Using PBEsol+D3 in SIESTA, I compute the formation energy of one candidate after another among 8 crystals that contain antimony until one is at -0.27 eV/atom to within 0.06 eV/atom. From earlier calculations I already have the volume per atom of each candidate:

| candidate | structure | volume per atom (Å³) |
|---|---|---|
| Sr2Sb2S3O2 | C2/m | 20.9 |
| GaSbTeSe2 | R3m | 24.7 |
| In6SbAs3P2 | Cm | 28.2 |
| In8Sb7As | Fmm2 | 33.6 |
| AlGaIn2Sb4 | Pmm2 | 31.5 |
| In2SbAs | P3m1 | 31.3 |
| Ga5Sb4P | I-4 | 26.5 |
| K2AgSbCl6 | Fm-3m | 27.7 |

Among crystals that contain antimony, a larger volume per atom has mostly gone with a higher formation energy in earlier results, so I let that guide the choice. Starting with Ga5Sb4P, I get a formation energy of -0.16 eV/atom. Above target. Next candidate: GaSbTeSe2, volume per atom 24.7 Å³, which is smaller. It gives -0.28 eV/atom. Good enough: this crystal meets the target, and it took two runs.